Selecting from crystals that contain cadmium by band gap

This search aimed to find, among 10 crystals that contain cadmium, one whose band gap came within 0.070 eV of 1.681 eV. Each candidate was calculated in turn with PBE using FLEUR.

The search made use of the mean atomic mass, known for every candidate, as listed in the following table.

```
candidate	mean atomic mass (u)
Mg4CdO5 (I4/m)	29.0
RbScCdN2 (P-4m2)	54.2
Cd5Cu2 (P6_3/mmc)	98.4
MgCd2S3 (P6_3mc)	57.6
CdNi2Au2Ge (P-6m2)	116.1
CdHgTeSe (R3m)	129.9
MnCdSe2 (P3m1)	81.3
Zn2CdSb2P4 (P-42m)	67.8
Zn4CdS5 (I-4m2)	53.4
Cd2HgTe2Se (I-4m2)	126.6
```

For crystals that contain cadmium, a higher mean atomic mass had mostly coincided with a smaller band gap in earlier results, so candidates were selected with this in mind.

The first candidate was MnCdSe2, whose band gap came out as 0.182 eV.

To bring the value up, the search moved to a lower mean atomic mass: Mg4CdO5, with 29.0 u, gave 2.282 eV.

Based on a linear estimate from the last two results, the target corresponded to a mean atomic mass of about 44.0 u. Next came Zn4CdS5, the nearest remaining candidate (53.4 u), which gave 1.687 eV.

This crystal therefore matched the target of 1.681 eV, and the search was complete after three runs.